Here the question is which crystal among 11 crystals that contain lead reaches a minimum direct gap of 0.4 eV, within 0.1 eV. We calculate the minimum direct gap candidate by candidate with PBEsol in GPAW.

Before starting, we gather the mean nearest-neighbour distance of each candidate from earlier calculations in the following table.

| candidate | mean nearest-neighbour distance (Å) |
|---|---|
| MgPb2Se2S (Immm) | 2.790 |
| Sn2PbTe2Se (P3m1) | 3.071 |
| BaZrHfPbO6 (I-4) | 2.211 |
| Pb2SeSO6 (Pm) | 1.812 |
| MgPb2Se3 (P-3m1) | 2.905 |
| Pb4IBr7 (Cm) | 3.020 |
| Li3GaPbTe4 (P-43m) | 2.762 |
| Zn3PbTe2Se2 (Cm) | 2.553 |
| Cd2Pb2Te3Se (P3m1) | 2.861 |
| Rb2CdPbCl6 (P4/mmm) | 2.830 |
| Pb2TeSe (R-3m) | 3.097 |

For crystals that contain lead, earlier results suggest that a larger mean nearest-neighbour distance mostly goes with a smaller minimum direct gap. This trend helps us decide which candidate to try next. Our first choice is MgPb2Se2S. Its minimum direct gap is 1.0 eV. Too high. A crystal with a larger mean nearest-neighbour distance should bring us closer, so we try Pb4IBr7 with 3.020 Å, which gives 2.5 eV. Contrary to the rule of thumb, Pb4IBr7 takes us further from the target. Clearly the mean nearest-neighbour distance does not decide everything, and the search goes on. Because the value is above the target, we look for a larger mean nearest-neighbour distance and take Pb2TeSe (3.097 Å). Its result is 0.4 eV. This crystal is therefore the one we were looking for, and the search ends here.